For 11 antimony-doped crystals I look for a change in volume per atom of 0.617 %, allowing 0.100 %. The change in volume per atom is calculated in the unnamed plane-wave code with PBE+D3(BJ), one candidate after another.

I list the distance to the site's neighbours of each candidate as found in earlier calculations.

\begin{tabular}{lrrr}
\hline
candidate & crystal structure & defect & mean distance to neighbours (Å) \\
\hline
VWSe2S2 & P3m1 & Sb-doped, cell of 24 atoms & 2.6236 \\
TiSn2Se3S3 & P3m1 & Sb-doped, cell of 36 atoms & 2.6743 \\
WMo3S8 & Pmm2 & Sb-doped, cell of 24 atoms & 2.7703 \\
VSe2 & CdI2 type & Sb-doped, +1.5\% biaxial strain in the (0001) plane, cell of 24 atoms & 2.7407 \\
SnSeS & P3m1 & Sb-doped, −1.2\% biaxial strain in the (0001) plane, cell of 27 atoms & 2.9185 \\
W2SeS3 & P-3m1 & Sb-doped, cell of 36 atoms & 2.7888 \\
Ge2Se3S & P3m1 & Sb-doped, cell of 24 atoms & 2.5379 \\
WSeS & C2/m & Sb-doped, cell of 24 atoms & 2.7703 \\
Ta3NbSeS7 & P3m1 & Sb-doped, cell of 48 atoms & 2.9568 \\
Pt3Se4S2 & P3m1 & Sb-doped, cell of 36 atoms & 2.6408 \\
Zr2TiSnN4Cl4 & Fmm2 & Sb-doped, cell of 36 atoms & 2.1222 \\
\hline
\end{tabular}

I choose candidates with the help of earlier results for antimony-doped crystals: in these, the distance to the site's neighbours and the change in volume per atom mostly move in opposite directions, so a larger distance to the site's neighbours points to a smaller change in volume per atom. Beginning with Sb-doped VWSe2S2, I get 4.090 %. That is too high, so I turn to a crystal with a larger distance to the site's neighbours: Sb-doped Ta3NbSeS7, whose distance to the site's neighbours is 2.9568 Å. It gives −0.457 %. Drawing a straight line through the two latest results, I expect the target at a distance to the site's neighbours of roughly 2.8781 Å. Among those left, Sb-doped SnSeS, at 2.9185 Å, is nearest, and I obtain 0.318 %. The value falls short of the target. Next comes Sb-doped W2SeS3, with a smaller distance to the site's neighbours of 2.7888 Å, and it gives 0.556 %. The search is complete after four runs, since this is the crystal sought.